# Tuning the pressure to reach a chosen volume per atom in ReSeO6 (P6/mmm)

The goal is a volume per atom of 13.82 Å³ for ReSeO6 (P6/mmm), within 0.02 Å³. We look for the pressure that gives it. The runs use LDA in VASP. The catch is that runs exist for 0, 1.5, 3 and 4.5 GPa and for nothing in between.

At 0 GPa, the first run gives 13.97 Å³. Right now we are too high. From physics, pressure lowers the volume per atom. So the next run should use 3 GPa. That run gives 13.65 Å³. Use the last two points for a linear estimate. That gives about 1.4 GPa. The available setting nearest to it is 1.5 GPa, with 13.81 Å³. This is close enough to 13.82 Å³. We are done, after three runs.